Goal: find the biaxial strain in the (0001) plane that gives LiRhO2 (R-3m) a density of 6.50 g/cm³, to within 0.01 g/cm³. Method: PBEsol in Quantum ESPRESSO. Only -3, -2, -1 and 0 % can be used as settings.

The first run is at 0 %. It gives 6.30 g/cm³.

The value so far is too low. Since stretching a crystal usually lowers its density, the next setting is -1 %. It gives 6.37 g/cm³.

Draw a straight line through the last two points. It hits the target near -2.9 %. The next run is at -3 % and gives 6.51 g/cm³.

Close enough. The search stops after three runs.